# The in-plane Young's modulus of sheets that contain niobium and the search for a target value

Here 8 sheets that contain niobium are screened for an in-plane Young's modulus of 108.8 N/m, within 2.0 N/m. The in-plane Young's modulus of each candidate is computed separately with PBE in VASP 6.6.1.

For each candidate, the mean nearest-neighbour distance is available from earlier calculations. The table that follows gives these values.

\begin{tabular}{lr}
\hline
candidate & mean nearest-neighbour distance (Å) \\
\hline
NbSeS & 2.5233 \\
NbTe2 & 2.8138 \\
NbMoTe4 & 2.7823 \\
NbMoS4 & 2.4373 \\
NbReS4 & 2.4109 \\
NbWSeS3 & 2.4537 \\
Nb2SeS3 & 2.4998 \\
NbTeS & 2.5909 \\
\hline
\end{tabular}

Within sheets that contain niobium, earlier results show a trend. Those whose mean nearest-neighbour distance is larger mostly have an in-plane Young's modulus that is lower. This trend guides which candidate is taken next.

The first candidate, NbTe2, gives 54.4 N/m. A result that is too low calls for a smaller mean nearest-neighbour distance. The candidate NbWSeS3 has 2.4537 Å. It yields 108.8 N/m. This crystal is therefore the one that was sought.